At which pressure does the density of GeSnTeS (P4/mmm) hit 6.051 g/cm³, within 0.030 g/cm³? We find out by running LDA calculations in CP2K 2026.2. The choice is restricted to the settings we can actually run, which are 0, 2, 4 and 6 GPa.

First up is 0 GPa, giving 5.861 g/cm³.

So far the result is too low. We know that pressure raises the density, so that points to 2 GPa as the next setting. It gives 6.051 g/cm³. Good enough: it is inside the tolerance band around 6.051 g/cm³, so no further runs are needed.